**Biaxial strain in the (0001) plane and the density of TiVS4 (P-3m1)**

Target: a density of 3.75 g/cm³ ± 0.01 g/cm³ for TiVS4 (P-3m1), by adjusting the biaxial strain in the (0001) plane. Calculations: PBE+D3(BJ), VASP. Runs are only possible at the settings -2.4, -1.6, -0.8 and 0 %.

A first run at 0 % yields 3.71 g/cm³. So far the result is too low. It is known that stretching a crystal usually lowers its density, so -0.8 % is the next setting to try. It gives 3.75 g/cm³. This meets the target of 3.75 g/cm³ within tolerance, and the search ends after two runs in total.